Finding the biaxial strain in the (0001) plane that gives Mg5Zn3O8 (R3m) the wanted density

At which biaxial strain in the (0001) plane does the density of Mg5Zn3O8 (R3m) come to 4.72 g/cm³, within 0.01 g/cm³? We answer this with PBE calculations in VASP. The settings we can compute are limited to -1, -0.5, 0, +0.5 and +1 %.

To begin with, we calculate at 0 % and get 4.68 g/cm³. With the value too low at this point, the physics helps: stretching a crystal usually lowers its density. Following that, the next setting is -0.5 %, which gave 4.72 g/cm³. That is inside the tolerance for a target of 4.72 g/cm³, so we stop after two runs.